Finding a given formation energy among crystals that contain lithium

The target is a formation energy of -1.0677 eV/atom, within 0.0900 eV/atom, among 10 crystals that contain lithium. Each candidate's formation energy is calculated in turn with r2SCAN+rVV10 in the unnamed plane-wave code. Below is the mean nearest-neighbour distance of each candidate, taken from earlier calculations.

| candidate | structure | mean nearest-neighbour distance (Å) |
|---|---|---|
| Li2TmIn | Heusler | 2.97 |
| Li2MnCoP2 | P-4m2 | 2.33 |
| LiAu8 | I4/mmm | 2.82 |
| Li2Pd3TeO8 | R-3m | 1.96 |
| LiCu2P2 | I4/mmm | 2.37 |
| Li12Sc4SO11 | Amm2 | 1.94 |
| Li12Mn4SO11 | Amm2 | 1.89 |
| Li2Nb4O11 | C2/m | 1.84 |
| LiNi8 | I4/mmm | 2.43 |
| LiCd2P2 | I4/mmm | 2.69 |

Earlier results for crystals that contain lithium point to a rule that holds for most of them: a larger mean nearest-neighbour distance goes with a higher formation energy. The candidates were picked on that basis.

The search begins with Li12Sc4SO11, whose formation energy is -2.3260 eV/atom. That is too low, so the next candidate has a larger mean nearest-neighbour distance: LiNi8, at 2.43 Å. It gives 0.0452 eV/atom. The last two results give a linear estimate of about 2.20 Å for the mean nearest-neighbour distance. Among the remaining candidates, Li2MnCoP2 is nearest at 2.33 Å. It gives -0.6197 eV/atom. The result is above the target, so I took Li2Pd3TeO8, with a smaller mean nearest-neighbour distance of 1.96 Å. It gives -1.0148 eV/atom. This is the crystal in question. The search is finished after four runs.